The task is to find, among 11 crystals that contain yttrium, a crystal with a formation energy of −2.1848 eV/atom, to within 0.1000 eV/atom, calculating one candidate at a time with PBEsol in VASP.

The earlier calculations give us the volume per atom of every candidate, as the table shows:

| candidate | structure | volume per atom (Å³) |
|---|---|---|
| Y4MnFe3Si4 | P-4m2 | 17.3 |
| LaYSi2O7 | C2/c | 13.8 |
| LaYTa2O8 | P2 | 12.8 |
| Y3TiN4 | Pm-3m | 13.0 |
| KYSn2O6 | Amm2 | 13.3 |
| Y3BiSe4 | Pm-3m | 24.6 |
| LaYTe2O2 | Aea2 | 21.5 |
| Y4P2O3 | P-6m2 | 17.8 |
| YMgAl | P-62m | 22.8 |
| GdYGe2 | Amm2 | 22.3 |
| Y2ScAlO6 | R-3 | 11.2 |

What guides the choice is a trend in earlier results for crystals that contain yttrium: where the volume per atom is larger, the formation energy is mostly higher too. The first candidate is YMgAl, with a formation energy of −0.1764 eV/atom. The value lies above the target. A crystal with a smaller volume per atom should help, so KYSn2O6 (13.3 Å³) is next, giving −2.1661 eV/atom. With that result, close to −2.1848 eV/atom, this crystal is the one the search was looking for.